## Searching crystals that contain tantalum for a target density of states near the Fermi level

The aim was to find, among 15 crystals that contain tantalum, a crystal whose density of states near the Fermi level equals 0.35 states/eV per atom to within 0.01 states/eV per atom. Each candidate was calculated in turn using LDA in GPAW. Prior to these calculations, all structures were relaxed with r2SCAN+D3(BJ). The mean atomic mass of every candidate is known in advance and is given in the following table.

| candidate | structure | mean atomic mass (u) |
|---|---|---|
| TaPtSe4 | P-3m1 | 115.3 |
| TaPt2Te6 | C2/m | 148.5 |
| TaSnSe4 | P-3m1 | 102.6 |
| TaS2 | R-3m | 81.7 |
| TaTlSe4 | P-6m2 | 116.9 |
| HfTaSnS6 | P3m1 | 74.5 |
| TaSnS4 | P3m1 | 71.3 |
| HfTaSe4 | P-3m1 | 112.6 |
| TaWMoS6 | Cm | 72.6 |
| TaSn2SeS5 | P3m1 | 73.1 |
| HfTaSnSe6 | P3m1 | 105.8 |
| TaWTe2S2 | P-6m2 | 114.0 |
| TiTaSnS6 | P3m1 | 60.0 |
| ZrTaSe4 | P-3m1 | 98.0 |
| TaPtSe4 | P2/m | 115.3 |

The selection relied on a trend seen in earlier results for crystals that contain tantalum, in which a higher mean atomic mass usually accompanies a higher density of states near the Fermi level.

The search started with TaTlSe4, yielding 0.84 states/eV per atom. Since the value was too high, TiTaSnS6 was calculated next, its mean atomic mass of 60.0 u being lower. The result was 0.29 states/eV per atom. Joining the last two results by a straight line gives a mean atomic mass of approximately 66.2 u for the target. The candidate nearest to this, TaSnS4 (71.3 u), returned 0.34 states/eV per atom. This crystal thus satisfies the target of 0.35 states/eV per atom and concludes the search.